Aim of this series: the pressure giving Ti3C2 (P6_3/mmc) a lattice parameter a of 3.043 Å within 0.002 Å, found from runs with GFN1-xTB in tblite. Only the settings 0, 2, 4, 6 and 8 GPa were available for runs.

The series began at 0 GPa, with a result of 3.066 Å.

Result too high. Because pressure usually shortens the lattice parameters, the search moved to 4 GPa, which returned 3.043 Å. That met the target within the tolerance. The search was closed after two runs.